**Searching crystals of space group P-3m1 for a wanted Debye temperature**

We're looking through 12 crystals of space group P-3m1 for a Debye temperature of 298 K, with a tolerance of 20 K. The Debye temperature of each candidate is calculated with PET-OMAD-S in UPET 0.3.1 as we go. We can write down the mean nearest-neighbour distance for each candidate, since earlier calculations already give it:

```
candidate	mean nearest-neighbour distance (Å)
AlIn2Ni3	2.567
SrMg2As2	2.769
Cd3TeSe2	2.852
SrHg2As2	2.790
Be2AlRh3	2.419
ZrTaN2	2.231
HfTaN2	2.239
TiMoN2	2.125
SrZn2As2	2.640
TiTaN2	2.153
BaCd2Sb2	2.992
VMoC2	2.118
```

Because earlier results for crystals of space group P-3m1 show a larger mean nearest-neighbour distance mostly paired with a lower Debye temperature, the mean nearest-neighbour distance guides which candidate to try. Our first calculation is for ZrTaN2, which comes to 568 K. That is too high, so a crystal with a larger mean nearest-neighbour distance comes next: AlIn2Ni3, with a mean nearest-neighbour distance of 2.567 Å. It gives 296 K. That matches 298 K, so the search ends here after two runs.